Which strain along [11-20] under uniaxial stress gives ZrSe2 (CdI2 type) the required density

PBE+D3(BJ) calculations in VASP 6.6.1 locate the strain along [11-20] under uniaxial stress that gives ZrSe2 (CdI2 type) a density of 5.69 g/cm³, within 0.01 g/cm³. The setup permits calculations at -1.6, -0.8, 0, +0.8 and +1.6 % and at no other settings.

The first run, at +0.8 %, gives 5.63 g/cm³. The current result is too low, and stretching a crystal usually lowers its density. The search therefore tries 0 % next and obtains 5.66 g/cm³. A straight line through the last two runs reaches the target at about -0.80 %. The nearest available setting is -0.8 %, which gives 5.69 g/cm³. That meets the target of 5.69 g/cm³ within the tolerance, and the search stops.

The table below gives the full sequence of runs, in the order in which we made them.

| strain (%) | density (g/cm³) |
|---|---|
| 0.8 | 5.63 |
| 0 | 5.66 |
| -0.8 | 5.69 |